WSiGe (I4mm): the mean nearest-neighbour distance as a function of the shear strain between [100] and [001]

The aim is to find the shear strain between [100] and [001] at which WSiGe (I4mm) has a mean nearest-neighbour distance of 2.6230 Å, to within 0.0008 Å. Each run uses PBEsol in Quantum ESPRESSO. No setting other than 0, +1.12, +2.25 and +3.38 % is available for a run.

Starting at 0 %, the calculation returns 2.6269 Å.

A value too high at the extreme setting leaves settings on one side only. Of these, +2.25 % comes next. Its result is 2.6169 Å.

By a linear estimate from the two most recent runs, the target lies at about +0.9 %. At +1.12 %, the nearest available setting, the result is 2.6226 Å.

This meets the tolerance. The search is complete.